Goal: a maximum zone-centre phonon frequency without LO shift of 403 cm⁻¹ (tolerance 20 cm⁻¹) among 12 crystals that contain aluminium. Method: PET-OMat-S in UPET, one candidate per run.

I start from the mean nearest-neighbour distance of the candidates, which earlier calculations have already determined. The values are listed below.

| candidate | structure | mean nearest-neighbour distance (Å) |
|---|---|---|
| Al2Cu3Ir3 | R-3m | 2.5385 |
| Al4In4P3N5 | Pm | 2.0752 |
| AlCu8 | I4/mmm | 2.5658 |
| TiNb3Al4Ru8 | R-3m | 2.6488 |
| NbAlSn2O6 | P4/mmm | 2.0856 |
| AlCuPt | Imma | 2.5423 |
| TiAl2Co | R3m | 2.5803 |
| Al3GaInP5 | R3m | 2.3955 |
| AlInSe3 | P6_3/mmc | 2.5873 |
| Al6GaSb2As5 | R3m | 2.5095 |
| AlGa5Sb3P3 | R3 | 2.4711 |
| AlB6Sb7 | Cm | 2.3159 |

I guide the choice by a trend seen in earlier results for crystals that contain aluminium: those with a larger mean nearest-neighbour distance mostly have a lower maximum zone-centre phonon frequency without LO shift.

Starting candidate: Al6GaSb2As5, result 364 cm⁻¹. To bring the value up, I picked AlGa5Sb3P3, with a smaller mean nearest-neighbour distance (2.4711 Å), and got 403 cm⁻¹. For AlGa5Sb3P3 I obtained 403 cm⁻¹, which meets the target. In total I needed two runs.